This search goes through 14 crystals that contain tellurium looking for a formation energy of -1.08 eV/atom (tolerance 0.04 eV/atom). Each candidate is calculated on its own, using PBEsol in VASP 6.6.1. The mean atomic mass of each candidate is already known:

```
candidate,structure,mean atomic mass (u)
Bi2Te3,I4_1md,160.2
CaMn2Te3,P-3m1,88.8
Na6Te2ClO8F,Fm-3m,32.0
Ta2Te2S9,Fdd2,69.7
ZnCd5TeSe5,Cm,95.8
ScCuTeS,Pmm2,67.0
MoTe3O12,Pmm2,41.9
AlCdAgHgTe4,I-4,119.8
Bi2TeCl2O,P-4m2,105.4
Ga4TeSeO4,Cmmm,54.9
Ta4Te5Se,Pm,144.1
ZnPbTe2,R3m,131.9
HgPb2Te3,P-3m1,166.3
BiSbTe2Se2,C2/m,124.0
```

In earlier results for crystals that contain tellurium, those with a higher mean atomic mass mostly showed a higher formation energy. So we lean on the mean atomic mass when choosing.

Starting with ScCuTeS: -0.97 eV/atom.

The last result is above the target, so the search moves to a lower mean atomic mass. MoTe3O12, with 41.9 u, gives -1.08 eV/atom.

This one fits -1.08 eV/atom within the tolerance, so the search ends here after two runs.